The question is this. At which strain along [1-100] under uniaxial stress does the density of Zn6Te5Se (P3m1) reach 5.859 g/cm³, within 0.005 g/cm³? We answer it with calculations using PET-OMAD-S+D3(BJ) in UPET 0.3.1. Not every setting can be computed. The runs are limited to -2, -1, 0, +1 and +2 %.

The search begins at -1 %, and this run gives 5.908 g/cm³.

Here the result is too high. Since stretching a crystal usually lowers its density, we can tell where to look rather than guess. The next run uses 0 %, and it yields 5.885 g/cm³.

The last two runs define a straight line. It meets the target at about +1.1 %, so we take the nearest setting, +1 %. The result is 5.861 g/cm³.

We are now within the tolerance, and the search is complete.